Screening crystals of space group P6/mmm for a given maximum zone-centre phonon frequency without LO shift

Which of 11 crystals of space group P6/mmm has a maximum zone-centre phonon frequency without LO shift of 388 cm⁻¹, within 10 cm⁻¹? We compute the maximum zone-centre phonon frequency without LO shift one candidate at a time with MACE-MPA-0 in MACE 0.3.16. From earlier calculations, the candidates have the following mean nearest-neighbour distances:

```
candidate   mean nearest-neighbour distance (Å)
HfCo3P2                                  2.3163
HfP2                                     2.5837
GaCo3Ge2                                 2.4156
CaZrNi6Si4                               2.4374
CeYNi6B4                                 2.2612
ScRe6Ge6                                 2.6021
FeCoSn2                                  2.6239
LaAg3Si2                                 2.8026
MgB2                                     2.0031
LuSi2                                    2.5436
BaHfIr6Si4                               2.5573
```

The choice is guided by earlier results for crystals of space group P6/mmm: where the mean nearest-neighbour distance is larger, the maximum zone-centre phonon frequency without LO shift is mostly lower.

First up is CeYNi6B4: 591 cm⁻¹. Since the value is too high, we pick ScRe6Ge6 with its larger mean nearest-neighbour distance (2.6021 Å) and obtain 273 cm⁻¹. A straight line through the last two results puts the target at a mean nearest-neighbour distance of about 2.4788 Å. Closest among those left is CaZrNi6Si4 (2.4374 Å), which gives 392 cm⁻¹. The target, 388 cm⁻¹, is met within tolerance, so the search ends with this crystal after three runs.